The question is which strain along [100] under uniaxial stress gives SiGeO4 (I-4) a volume per atom of 15.304 Å³, within 0.020 Å³. It was answered by calculations with PBE in CP2K. Calculations are available only at the following settings: -3, -2, -1 and 0 %.

The first run, at -1 %, gives 15.438 Å³. The value so far is too high. Since stretching a crystal usually gives it more volume, the next setting to try is -3 %, which gives 15.172 Å³. A straight-line estimate through the last two runs lands at about -2.0 %. Since -2 % is the nearest available setting, that was run next, giving 15.305 Å³. That meets the target within the tolerance, which ends the search after three runs.